In this part I wanted to find out at which biaxial strain in the (110) plane the volume per atom of YN (rock salt) reaches 14.157 Å³, within 0.040 Å³. To answer this I ran calculations with MACE-MPA-0+D3(BJ) in MACE 0.3.16. Runs were possible only at -1.6, -0.8, 0, +0.8 and +1.6 %, so I had to choose from these values.

The first calculation was at 0 %, and the result was 14.512 Å³.

The value so far was too high. Since stretching a crystal usually gives it more volume, I moved to -1.6 %, which gave 14.164 Å³.

The result is within the tolerance, which ended the search after two runs.